## Finding the biaxial strain in the (001) plane at which ZnTe (zinc blende) reaches a target volume per atom

Calculations with PBEsol in Quantum ESPRESSO are used to determine the biaxial strain in the (001) plane at which the volume per atom of ZnTe (zinc blende) equals 28.25 Å³, within a tolerance of 0.03 Å³. Only the settings -0.8, 0, +0.8 and +1.6 % can be used in the calculations.

The first run, at 0 %, gives 27.88 Å³.

The value obtained so far is too low. Since stretching a crystal usually gives it more volume, the next run uses +1.6 %, which gives 28.24 Å³.

With this value the target of 28.25 Å³ is met within the tolerance, and the search is finished.